### Target in-plane stress for Pb6Te3SeS2 (Pmmm): a search over the biaxial strain in the (001) plane

I looked for the biaxial strain in the (001) plane at which the in-plane stress of Pb6Te3SeS2 (Pmmm) reaches −1.52 GPa, within 0.10 GPa, by calculating it with HSE06 in the unnamed code. Only -1.5, -0.75, +0.75 and +1.5 % can be used as settings.

Starting at +0.75 %, I obtain 0.67 GPa.

At this point the result was too high. It is known that more stretching needs more tensile stress, so the next run used −1.5 % and gave −1.48 GPa. This falls within the tolerance, which ends the search after two runs.